At which biaxial strain in the (001) plane does the density of NiGe2 (Cmce) come to 7.592 g/cm³, to within 0.020 g/cm³? This question is addressed through PBEsol calculations carried out in GPAW. The runs are restricted to -2, -1, 0, +1 and +2 %, and no other settings are available.

The initial run was made at −1 % and produced 7.781 g/cm³.

The value obtained so far is too high. Since stretching a crystal usually lowers its density, the next run was made at 0 %, which gives 7.682 g/cm³.

A linear estimate from the last two results places the target at about +0.9 %. The run was made at +1 %, the closest setting available, and yielded 7.579 g/cm³.

This lies within the tolerance of the target, and the search is concluded after three runs.